**Search over share of Si replaced by Ge for a wanted volume per atom of SiC (zinc blende)**

For SiC (zinc blende), the share of Si replaced by Ge was sought at which the volume per atom equals 10.906 Å³, within 0.080 Å³. The answer was obtained from LDA calculations in GPAW. No runs can be made at settings other than 0, 25, 50, 75 and 100 %.

A first run was made at 100 % and gave 11.742 Å³.

Since the first run already used an extreme setting and its value came out too high, the search could only continue in one direction. The next run was made at 75 %, which gave 11.339 Å³.

A straight line through the last two runs reaches the target at about 48 %. The nearest available setting, 50 %, was run next and gave 10.950 Å³.

With this result the target of 10.906 Å³ is reached within the tolerance, and the search was ended after three runs.

The table below gives every run mentioned above, in the sequence in which it was carried out.

| share replaced (%) | volume per atom (Å³) |
|---|---|
| 100 | 11.742 |
| 75 | 11.339 |
| 50 | 10.950 |